For HfPtSe4 (P2/m), the biaxial strain in the (100) plane was sought at which the in-plane stress equals -1.7 GPa to within 0.2 GPa, using SevenNet 0.13.0 with SevenNet-0+D3(BJ). No settings other than -2.4, -1.2, +1.2 and +2.4 % are accessible in the calculations.

The first setting tested was +2.4 %, giving 1.9 GPa. As the result is too high and more stretching needs more tensile stress, the search was moved accordingly. With +1.2 %, 1.0 GPa was obtained. From a straight line through the last two points, the target is expected at approximately -2.4 %, so the nearest available setting, -2.4 %, was used next, giving -1.8 GPa. With this result inside the tolerance, the search was concluded after three runs.